Aim: find the biaxial strain in the (0001) plane at which AlGaIn2O6 (P-6m2) has a band gap of 2.03 eV (tolerance 0.01 eV). Method: PBE+D3, run in CP2K. Structures were relaxed beforehand with PBEsol. Calculations are limited to the settings -2.25, -1.5, -0.75 and 0 %.

Starting at 0 % gives 1.87 eV. A value below the target at the end of the range leaves only one direction open. The run with -0.75 % comes next and gives 1.93 eV. A straight line through the last two runs reaches the target at about -2.00 %. Nearest available setting is -2.25 %, which gives 2.05 eV. With the target between the values at -2.25 % and -0.75 %, the next run is at -1.5 %. That gives 1.99 eV. The target of 2.03 eV lies between the results of the neighbouring settings -2.25 % and -1.5 %. Both fall outside tolerance, so the search stops here. -2.25 % is the nearer, at 2.05 eV. A straight line between them meets the target at roughly -2.00 %.